## A numerical search through crystals of space group Cm for a wanted bulk modulus

The question is which of 12 crystals of space group Cm has a bulk modulus of 107.51 GPa, within 7.00 GPa. I calculate the bulk modulus for one candidate at a time with SevenNet-0 in SevenNet 0.13.0.

From earlier calculations I already have the volume per atom for every candidate:

```
candidate        volume per atom (Å³)
Mg5Se2S3                        24.60
Ta5CrSi3C3                      13.63
In4Ni5Cu2Ag2Pd3                 15.15
NiCu2Ir                         12.36
Al2In3As2P3                     24.98
HfTa3Nb2N6                      11.07
ScAlGaInSe6                     24.05
CaMg2CdTe4                      37.47
MgZnHgTe3                       33.52
Ga5Sb2AsP2                      24.48
Al2CuAg                         15.18
NiCu2Ag                         13.12
```

Among crystals of space group Cm, a larger volume per atom has mostly gone with a lower bulk modulus in earlier results. I let this guide my choice. My first calculation is for Al2In3As2P3. It gives 61.19 GPa. Since the result falls short of the target, I choose ScAlGaInSe6, with a smaller volume per atom of 24.05 Å³. It yields 35.09 GPa. The result for ScAlGaInSe6 went against the expected direction, so the volume per atom is not all that matters. I carry on with the search. Since the result falls short of the target, I choose In4Ni5Cu2Ag2Pd3, with a smaller volume per atom of 15.15 Å³. It yields 123.48 GPa. A straight line through the last two results puts the target at a volume per atom of about 16.76 Å³. Among the remaining candidates, Al2CuAg comes nearest (15.18 Å³). It gives 110.45 GPa. That matches the target of 107.51 GPa within the tolerance, and I stop after four runs.